This entry tracks a search for the biaxial strain in the (010) plane that brings the band gap of Ge2N2O (Cmc2_1) to 3.10 eV, within 0.02 eV, using revPBE+D3(BJ) calculations in CP2K. Bear in mind that we can only look at -3, -2, -1 and 0 %, since those are the settings for which runs can be done here.

A first calculation at 0 % yields 2.80 eV. The first run sat at one end of the available settings and its value came out too low. That leaves only the settings on one side, so the next run uses -2 %, which gives 3.03 eV. From the last two runs, a linear estimate places the target at about -2.6 %. At -3 %, the closest available setting, the result is 3.11 eV. That meets the target within the tolerance, which ends the search after three runs.

For reference, here are the runs from this entry in the order in which they were done.

```
strain (%)	band gap (eV)
0	2.80
-2	3.03
-3	3.11
```